We seek a crystal among 8 crystals of space group Cmm2 that contain tungsten with a density of 16.02 g/cm³, within 0.30 g/cm³. The density is computed for one candidate at a time. The calculations use PBE in GPAW 26.7.0. The table below lists the known mean atomic mass of each candidate.

| candidate | mean atomic mass (u) |
|---|---|
| TaAgW2 | 164.12 |
| WMoO6 | 46.97 |
| NbW2MoC4 | 75.57 |
| NbVW2O8 | 53.29 |
| TiTaW2 | 149.12 |
| Ta2WMoSi8 | 72.20 |
| Nb2WMo | 116.40 |
| Nb2WMo3 | 109.58 |

Earlier results for crystals of space group Cmm2 that contain tungsten show a pattern. Those with a higher mean atomic mass mostly have a higher density. This guides the choice.

1. The search begins with Nb2WMo3. It gives 11.05 g/cm³.
2. Too low. The next candidate needs a higher mean atomic mass. We take TaAgW2, at 164.12 u. The result is 16.09 g/cm³.

This matches the target of 16.02 g/cm³. The crystal sought is found after two runs.